### The mean nearest-neighbour distance of Si2Ge5Sn3 (R3m) as a function of strain along [0001] under uniaxial stress, and where it meets the target

To see at which strain along [0001] under uniaxial stress Si2Ge5Sn3 (R3m) attains a mean nearest-neighbour distance of 2.5118 Å, within 0.0008 Å, we run a sequence of calculations with MACE-MPA-0 in MACE. We should keep in mind that runs can only be made at the following settings: -0.8, 0, +0.8 and +1.6 %.

We begin at 0 % and obtain 2.5171 Å. The value so far is too high. Since stretching a crystal usually moves its atoms apart, the next setting should lie on the side this indicates, and so we take -0.8 %, which gives 2.5121 Å. That meets the tolerance, and we can stop after two runs.